**Target mean nearest-neighbour distance of FeB (Pnma): scan over biaxial strain in the (001) plane**

The mean nearest-neighbour distance of FeB (Pnma) was to be brought to 1.9695 Å, within 0.0004 Å, by choice of the biaxial strain in the (001) plane. The runs used PBE in GPAW 26.7.0. No runs were possible between or beyond the listed settings, which were -1, 0, +1 and +2 %.

The run at 0 % came first and gave 1.9678 Å. Because stretching a crystal usually moves its atoms apart and the value so far was too low, the setting +2 % was tried next. It gave 1.9696 Å.

This was within the tolerance, and the search ended after two runs. Interpolated between the runs, exactly 1.9695 Å would have been reached at about +1.89 %.